For GaAlN2 (P3m1), the maximum zone-centre phonon frequency without LO shift should be 736.0 cm⁻¹, within 2.0 cm⁻¹. Which biaxial strain in the (11-20) plane gives this? r2SCAN calculations in the unnamed code are used to find out. Runs are possible only at -3, -2, -1 and 0 %.

At 0 %, the first run gives 720.1 cm⁻¹. Run one used an end setting and came out too low. That leaves settings on one side only. Next is -1 %, which gives 734.7 cm⁻¹. This is within the tolerance. The search ends.